You want to know which of 14 crystals of four elements comes to an effective electron mass of 0.64 mₑ, give or take 0.02 mₑ. I work through them one at a time with PBEsol in Quantum ESPRESSO. The minimum direct gap of each candidate is known from earlier calculations and appears in the table below.

```json
[
  {"candidate": "Sr2MgSO6 (Fm-3m)", "minimum direct gap (eV)": 2.3},
  {"candidate": "CdSnH2O4 (Pm)", "minimum direct gap (eV)": 1.1},
  {"candidate": "LiAl4Ag3O8 (C2)", "minimum direct gap (eV)": 1.4},
  {"candidate": "Mg2ZnCdO4 (R-3m)", "minimum direct gap (eV)": 1.8},
  {"candidate": "ScAl2BiO6 (P-3m1)", "minimum direct gap (eV)": 2.4},
  {"candidate": "Mg2Zn2CdS5 (R3m)", "minimum direct gap (eV)": 1.7},
  {"candidate": "ZrHf2TiO8 (Cm)", "minimum direct gap (eV)": 3.1},
  {"candidate": "Al3Ga2In2Sb7 (I-4m2)", "minimum direct gap (eV)": 0.4},
  {"candidate": "LiAlGeO4 (I-4)", "minimum direct gap (eV)": 4.3},
  {"candidate": "Zn2Al3InO8 (R-3m)", "minimum direct gap (eV)": 2.9},
  {"candidate": "AlGaInAs3 (Cm)", "minimum direct gap (eV)": 0.5},
  {"candidate": "BaLa2ZrO6 (P2_1/c)", "minimum direct gap (eV)": 2.5},
  {"candidate": "MgAl2GeN4 (I-4)", "minimum direct gap (eV)": 3.0},
  {"candidate": "YSc4In2N7 (Cm)", "minimum direct gap (eV)": 0.8}
]
```

Earlier results for crystals of four elements show that those with a larger minimum direct gap mostly have a larger effective electron mass, and I use that to guide the choice.

I start with Mg2ZnCdO4, which gives 0.25 mₑ.

The result falls short, so a crystal with a larger minimum direct gap comes next. For ZrHf2TiO8 (3.1 eV) I get 1.04 mₑ.

Going by a straight line through the last two results, the target lies near a minimum direct gap of 2.4 eV. The closest remaining candidate is ScAl2BiO6, at 2.4 eV, which gives 0.43 mₑ.

A linear estimate places the target at a minimum direct gap near 2.6 eV. Among the remaining crystals, BaLa2ZrO6 with 2.5 eV is closest. It gives 0.65 mₑ.

This lies within the tolerance, so the search ends with this crystal after four runs.